**Locating a wanted band gap among crystals of space group Cm**

The aim is to identify, among 10 crystals of space group Cm, one with a band gap of 0.873 eV within 0.200 eV, and to this end the candidates are calculated one at a time with PBEsol in SIESTA. Structural relaxation had been performed earlier with LDA, and the resulting crystal structures were used as they were.

The table below lists the candidates together with their mean atomic mass, which is already known.

| candidate | mean atomic mass (u) |
|---|---|
| Ge5Te4S | 90.56 |
| AlGa4As5 | 68.05 |
| Cs2Pb2Br3Cl3 | 102.63 |
| AlB5N6 | 13.76 |
| PdPt7Si4Ge4 | 117.18 |
| ScGa2PO7 | 29.76 |
| MnPdSeO | 64.08 |
| AlGa4InN6 | 42.06 |
| Ni2SiGe | 54.53 |
| Pd3PtSi2Ge2 | 89.47 |

Among crystals of space group Cm, a higher mean atomic mass has mostly gone together with a smaller band gap in earlier results, which provides a guide for the search.

For the first candidate, ScGa2PO7, the result is 4.039 eV. The result is too high, so a candidate with a higher mean atomic mass is needed, and Ge5Te4S, at 90.56 u, gives 0.329 eV. A linear estimate based on the last two results suggests a mean atomic mass of about 81.64 u. Of the remaining crystals, Pd3PtSi2Ge2 (89.47 u) lies nearest to this, and its result is 0.000 eV. The outcome for Pd3PtSi2Ge2 goes against the rule of thumb, since it lies further from the target, and so the mean atomic mass cannot be all that matters. The search carries on. Because the value is below the target, AlGa4As5 is tried next, since its mean atomic mass of 68.05 u is lower. It returns 0.983 eV. This crystal is therefore the one that was sought, and the search ends here.